Which of 10 crystals of three elements has a minimum direct gap of 5.7 eV, within 0.2 eV? The minimum direct gap is computed one candidate at a time with PBE0 in the unnamed plane-wave code. All structures had been relaxed with r2SCAN before these runs. For all candidates the mean atomic mass is known already:

```json
[
  {"candidate": "MgBe3O4", "structure": "I-42m", "mean atomic mass (u)": 14},
  {"candidate": "NbAlO4", "structure": "Pbcn", "mean atomic mass (u)": 31},
  {"candidate": "Sr3Hf2O7", "structure": "I4/mmm", "mean atomic mass (u)": 61},
  {"candidate": "In5Sb2P3", "structure": "R3m", "mean atomic mass (u)": 91},
  {"candidate": "Cd2SnO4", "structure": "Imma", "mean atomic mass (u)": 58},
  {"candidate": "Ca2SnO4", "structure": "Imma", "mean atomic mass (u)": 38},
  {"candidate": "AlBiO3", "structure": "R-3c", "mean atomic mass (u)": 57},
  {"candidate": "HfTi3O8", "structure": "P-42m", "mean atomic mass (u)": 38},
  {"candidate": "CsFeS2", "structure": "Immm", "mean atomic mass (u)": 63},
  {"candidate": "NaNbO3", "structure": "R-3", "mean atomic mass (u)": 33}
]
```

For crystals of three elements, previous calculations show mean atomic mass and minimum direct gap mostly moving in opposite directions: a higher mean atomic mass, a smaller minimum direct gap. The choice follows from that.

I started with HfTi3O8. Its minimum direct gap comes out as 4.9 eV. Too low. A lower mean atomic mass should help, so the next candidate is NbAlO4, with a mean atomic mass of 31 u. It gives 5.1 eV. As the value fell short of the target, MgBe3O4, whose mean atomic mass is lower at 14 u, was calculated next and gave 8.5 eV. The search stops here with no candidate found. Both the data so far and the guiding rule point to a mean atomic mass between 14 u and 31 u. No untried crystal has one in that range. The closest after three runs was the value for NbAlO4, 5.1 eV.